**Finding the share of Mo replaced by Nb that gives MoS2 (P6_3/mmc) a target Young's modulus**

This search asks at which share of Mo replaced by Nb the Young's modulus of MoS2 (P6_3/mmc) reaches 81.58 GPa, within 2.00 GPa. rVV10 calculations in the unnamed plane-wave code answer it. The data set contains runs at 0, 25, 50 and 100 % only.

At 0 %, the first calculation yields 88.78 GPa. A value that is too high at the outermost setting leaves only one direction open. The search therefore tries 25 % next and obtains 81.96 GPa. The target, 81.58 GPa, is reached within the tolerance, and the search stops.